Which thickness of a film with (11-20) faces gives ZnHgSeS (P3m1) a band gap of 1.64 eV? A deviation of up to 0.05 eV is accepted. The band gap is calculated with PBEsol in the unnamed plane-wave code. Calculations can be done for 4, 6.1, 8.1 and 10.1 Å and for no other setting.

A first calculation at 8.1 Å gives 1.29 eV.

The value is too low. One run cannot tell the direction. We try 4 Å next and get 2.01 eV.

The results at 4 Å and 8.1 Å bracket the target. Next is 6.1 Å, which lies between them. It gives 1.62 eV.

Close enough to the target of 1.64 eV. The search ends after three runs.